**Tuning the transverse speed of sound of Sc2O3 (R-3c) by share of Sc replaced by Al**

At which share of Sc replaced by Al does Sc2O3 (R-3c) have a transverse speed of sound of 5.742 km/s, to within 0.100 km/s? We address this with MACE-MPA-0 calculations in MACE. Calculations could be carried out at 0, 25, 50, 75 and 100 % and at no other settings.

Run one is at 75 %, with a result of 5.368 km/s. The value is too low. A single run cannot show the trend, so we also run at 50 %. That gives 5.086 km/s. The change made things worse. We therefore go to the other side, at 100 %. It gives 6.091 km/s. No setting meets the target of 5.742 km/s. The neighbouring settings 75 % and 100 % give results on either side of it, but neither lies within the tolerance. The closer of the two is 100 %, with 6.091 km/s. A straight line between the two results reaches the target at about 88 %.